Finding the pressure that gives Ti4Al3CoCu8 (P4/mmm) a set lattice parameter c

Task: find the pressure at which the lattice parameter c of Ti4Al3CoCu8 (P4/mmm) reaches 25.28 Å within 0.04 Å, using r2SCAN calculations in the unnamed code. The search is restricted to the settings 0, 4, 8, 12 and 16 GPa.

The first run, at 4 GPa, gives 25.45 Å.
Value too high. Since pressure usually shortens the lattice parameters, next: 12 GPa, giving 25.08 Å.
A linear estimate puts the target at about 7.7 GPa, so 8 GPa is next and gives 25.25 Å.
This lies within the tolerance. Done after three runs.